The aim is to find the strain along [0001] under uniaxial stress that gives Cd4TeSeS2 (P3m1) a minimum direct gap of 0.551 eV, within 0.008 eV. This is worked out with a series of calculations using r2SCAN in VASP 6.6.1. Runs are possible at -3, -2, -1 and 0 %, and at no other settings.

A first calculation at 0 % yields 0.396 eV. The opening run sat at one end of the range of settings, and its value was too low. With only one direction left to explore, we move to −2 %, which produces 0.500 eV. On a straight line through the last two points, the target sits at about −3.0 %. The closest setting available is −3 %, with a result of 0.547 eV. With this result inside the tolerance, the search is complete after three runs.